# Searching crystals that contain gallium for a chosen maximum zone-centre phonon frequency without LO shift

This entry searches 12 crystals that contain gallium for a maximum zone-centre phonon frequency without LO shift of 428 cm⁻¹. A deviation of 20 cm⁻¹ is accepted. Each candidate is calculated in turn with optB88-vdW in SIESTA. The volume per atom of every candidate is known from earlier calculations. It is listed below.

```
candidate          volume per atom (Å³)
GaCo (CsCl type)                  12.09
GaInS2 (R3m)                      25.05
GaSn (I-4m2)                      25.03
Mg2VGaP4 (I-4)                    22.73
GaBN2 (R3m)                        8.90
GaInAs2 (P3m1)                    26.95
Li2GaIr (F-43m)                   13.61
GaCuSe2 (I-42d)                   23.25
GaBAsP (R3m)                      17.78
GaInP2 (P3m1)                     24.07
Ga3InSe2S2 (P3m1)                 25.50
GaInS2 (P-6m2)                    24.63
```

Among crystals that contain gallium, a larger volume per atom mostly goes with a lower maximum zone-centre phonon frequency without LO shift. This rule comes from earlier results. It is used to pick the next candidate.

The calculation for GaInAs2 comes first. Its maximum zone-centre phonon frequency without LO shift is 235 cm⁻¹. This is below the target. The next candidate should have a smaller volume per atom. The choice is Mg2VGaP4 (22.73 Å³), which gives 408 cm⁻¹. The candidate Mg2VGaP4 meets the target with 408 cm⁻¹. The search took two runs.